The task is to find the biaxial strain in the (0001) plane at which GaSe (P6_3/mmc) has a density of 5.11 g/cm³, within 0.01 g/cm³. I use PBE+D3(BJ) in Quantum ESPRESSO for the calculations. I can only run the calculations at -0.8, 0, +0.8 and +1.6 %, so the answer must be picked from these settings.

Starting at +0.8 %, I obtain 5.00 g/cm³.

The value so far is too low. Since stretching a crystal usually lowers its density, I know which side to search on, and I try -0.8 % next. It gives 5.11 g/cm³. That is close enough to 5.11 g/cm³, and the search ends.